**Finding the biaxial strain in its plane that gives PbPS3 (single layer) the wanted electron affinity**

We seek the biaxial strain in its plane at which PbPS3 (single layer) attains an electron affinity of 4.372 eV to within 0.020 eV, determining it through LAK calculations in VASP. The structures had been optimised beforehand with PBE, a different method from that of the present calculations. In practice this question can only be addressed at 0, +1, +2 and +4 %, since these are the only settings at which runs are possible.

A calculation at +2 % provides the starting value of 4.110 eV. Being too low, the value calls for a second run to find the direction, and at +1 % this yields 3.995 eV. Linear estimation from the two most recent results places the target near +4.3 %. The closest setting on offer is +4 %, where the result is 4.368 eV. With 4.368 eV at +4 %, the target of 4.372 eV is met after three runs.